Among 11 crystals with the zinc-blende structure, which one has a minimum direct gap of 4.4 eV, within 0.1 eV? To answer this, we calculate the minimum direct gap with G0W0@PBE in VASP, one candidate after another. The structures used here come from an earlier relaxation with PBEsol.

For every candidate, the mean atomic mass is already known. The table lists it.

```
candidate  mean atomic mass (u)
AlP                          29
ScN                          29
GaP                          50
AgBr                         94
BAs                          43
PbS                         120
BP                           21
ZrC                          52
MgS                          28
GeC                          42
MgTe                         76
```

Among crystals with the zinc-blende structure, a higher mean atomic mass mostly goes with a smaller minimum direct gap. We use this to guide the search.

First, MgTe is calculated. Its minimum direct gap is 3.7 eV. The result lies below the target. We therefore turn to a crystal with a lower mean atomic mass: ZrC, at 52 u. Its value is 0.5 eV. The result for ZrC moved away from the target, against the rule of thumb. The mean atomic mass is not all that counts. The search continues. Since the value is too low, the next choice is BP, with a lower mean atomic mass of 21 u. The calculation returns 4.3 eV. With this result the target is met. The search ends here.